Target volume per atom of LiAlO2 (R-3m) and the corresponding biaxial strain in the (0001) plane

For LiAlO2 (R-3m), the biaxial strain in the (0001) plane that brings the volume per atom to 8.189 Å³ within 0.020 Å³ was sought through calculations with PET-OMat-S in UPET. Calculations can be performed only at the following settings: -1, -0.5, 0, +0.5 and +1 %.

The search was begun at 0 %, where 8.254 Å³ was obtained. Because stretching a crystal usually gives it more volume, a value that is too high indicates on which side the next setting should lie. Accordingly, −0.5 % was tried, with a result of 8.178 Å³. This lies within the tolerance, and the search was ended after two runs. Interpolation between the runs places exactly 8.189 Å³ at about −0.428 %.